### Screening sheets that contain antimony for a chosen ionisation energy

Aim: find which of 11 sheets that contain antimony reaches an ionisation energy of 6.151 eV, give or take 0.050 eV. Method PBE+D3(BJ), program GPAW, one crystal at a time. I collect the band gap of each candidate from earlier calculations in the table below.

| candidate | form | band gap (eV) |
|---|---|---|
| Sb2Se3 | turned 180°, Se over a deeper Se | 0.305 |
| YSbI6 | 2 layers | 2.654 |
| Bi2Sb4Te3Se6 | single layer | 0.796 |
| BiSb3Te6 | 3 layers | 0.303 |
| BiSb3Te4Se2 | 2 layers | 0.404 |
| AgSbBr4 | 3 layers | 1.374 |
| BiSb7Te12 | single layer | 0.797 |
| Bi2Sb4Te7Se2 | single layer | 0.627 |
| NaSbTeSe | single layer | 0.451 |
| SrSbSe3 | single layer | 1.367 |
| Sb4Te5Se | 2 layers | 0.327 |

For sheets that contain antimony, earlier results suggest that the ionisation energy is mostly higher where the band gap is larger. I pick candidates on that basis. Run 1 is AgSbBr4, giving 6.016 eV. Too low. I switch to a larger band gap, choosing YSbI6 at 2.654 eV: 6.170 eV. This is the crystal I was looking for, and the search ends after two runs.